**Finding the biaxial strain in the (001) plane that gives Al2Pt (antifluorite) the wanted strain normal to the plane**

So, for Al2Pt (antifluorite), we're looking for the biaxial strain in the (001) plane where the strain normal to the plane comes out at 1.1 %, within 0.3 %. Each run is a PBE calculation in VASP 6.6.1. The runs available to us cover -2, -1, +1 and +2 %, and nothing in between.

Starting with −2 %, the result is 2.7 %. With the value too high, and given that a crystal that is stretched in a plane usually gets thinner across it, the next setting to try is −1 %. It gives 1.3 %. That is within the tolerance, so we stop.